The aim is to find the biaxial strain in the (110) plane at which WSnO4 (P4/mmm) has a mean nearest-neighbour distance of 2.1577 Å, to within 0.0020 Å. Each run uses PBE in VASP. Results can be obtained at -2.4, -1.2, 0, +1.2 and +2.4 %, but not at intermediate settings.

Starting at −1.2 %, the calculation returns 2.1472 Å.

So far the result is too low. It is known that stretching a crystal usually moves its atoms apart. The search therefore moves to 0 %, which gives 2.1582 Å.

The target was 2.1577 Å. This result is within the tolerance, so no further run is needed.

An interpolation between the runs places the exact value of 2.1577 Å near −0.05 %.